Among 9 crystals of space group P4/mmm that contain indium, one with an elastic constant C33 of 41.06 GPa is sought, within 10.00 GPa. The candidates are calculated one by one with PBEsol in SIESTA. Previously calculated values of the volume per atom are shown below. Each row is one candidate.

| candidate | volume per atom (Å³) |
|---|---|
| Sr5AlIn4 | 31.99 |
| InCuSn2 | 22.25 |
| Li2InPTe | 21.61 |
| Sc3InN4 | 11.63 |
| InNi2Cu | 12.91 |
| GaInSe2 | 23.23 |
| Sc5InN6 | 11.48 |
| YInN2 | 13.70 |
| GaInS2 | 20.18 |

For crystals of space group P4/mmm that contain indium, earlier data link volume per atom and elastic constant C33 in opposite directions. A larger volume per atom mostly comes with a lower elastic constant C33. The search follows this link.

The search starts with GaInS2. The result is 137.31 GPa. The value is too high. The next crystal, InCuSn2, has a larger volume per atom of 22.25 Å³. The result is 68.07 GPa. From a straight line through the last two results, the volume per atom should be about 23.06 Å³. GaInSe2, with 23.23 Å³, is the nearest one left. It gives 108.78 GPa. GaInSe2 did not follow the tendency. Its result is further from the target. The volume per atom is not the whole story, and the search goes on. To lower the result, Sr5AlIn4 is taken next, with a larger volume per atom of 31.99 Å³. It gives 45.26 GPa. This crystal reaches 41.06 GPa within the tolerance. The search stops here.